## Crystals that contain tin with a desired formation energy

This search identifies, among 12 crystals that contain tin, a crystal whose formation energy equals -0.4793 eV/atom within 0.0800 eV/atom, calculating one candidate at a time (PBE, CP2K 2026.2).

Earlier calculations give the volume per atom of each candidate:

| candidate | structure | volume per atom (Å³) |
|---|---|---|
| CdSnAs2 | I-42d | 29.8 |
| SnBi4 | I4/mmm | 32.0 |
| KLaSn2O6 | P4/mmm | 14.1 |
| Si2Ge3Sn5 | Cm | 29.3 |
| Sn2PbSe3 | P-3m1 | 28.8 |
| Al2SnO5 | Pnma | 12.1 |
| SiGeSn2O8 | C2/m | 10.8 |
| Ni3Ag2Sn2 | C2/m | 17.9 |
| HfSn3O8 | P-4m2 | 11.9 |
| Ca2Sn2Pb3Sb | P-4m2 | 29.5 |
| Si5GeSn2 | R3m | 24.6 |
| Cs4SnO4 | C2/c | 27.8 |

Earlier results for crystals that contain tin show that a larger volume per atom mostly goes with a higher formation energy, which guides the choice.

1. The first candidate, Ca2Sn2Pb3Sb, gives -0.3621 eV/atom.
2. The result exceeds the target. Next is Cs4SnO4, with a smaller volume per atom of 27.8 Å³, which yields -1.3445 eV/atom.
3. From a straight line through the last two points, the target lies at a volume per atom near 29.3 Å³. We calculate Si2Ge3Sn5 (29.3 Å³) and obtain 0.0925 eV/atom.
4. A straight line through the last two results puts the target at a volume per atom of about 28.7 Å³. Of the remaining candidates, Sn2PbSe3 (28.8 Å³) comes nearest and gives -0.4823 eV/atom.

This is the crystal sought, found after four runs.